Crystals of space group Pm that contain sulfur selected by density

Calculations with PET-OMat-S in UPET 0.3.1, carried out for one candidate at a time, are used to find which of 12 crystals of space group Pm that contain sulfur has a density of 3.3 g/cm³ within 0.1 g/cm³.

The mean atomic mass of each candidate is already known and is listed below.

| candidate | mean atomic mass (u) |
|---|---|
| Al9In3S14 | 40 |
| Pb8Te3SeS4 | 140 |
| Zn3CdSe2S2 | 66 |
| BaSr7Zn4S12 | 58 |
| Cd3PbSe2S2 | 96 |
| GaIn2Te2S2 | 88 |
| Nb2AlCoS2 | 56 |
| Cd5Te3SeS | 106 |
| Zn8Cd2TeSeS8 | 61 |
| Li2Sb2Se3S | 66 |
| Sn2Pb6Se5S3 | 123 |
| Cd2Pb2Se3S | 114 |

Earlier calculations on crystals of space group Pm that contain sulfur indicate that mean atomic mass and density mostly rise together: a higher mean atomic mass usually accompanies a higher density. The candidates are chosen accordingly. The initial calculation, for Zn3CdSe2S2, yields 4.7 g/cm³. This is too high, so a crystal with a lower mean atomic mass is taken next: Al9In3S14, whose mean atomic mass is 40 u. It gives 3.2 g/cm³. The result matches the target of 3.3 g/cm³ within the tolerance, so this is the crystal that was looked for.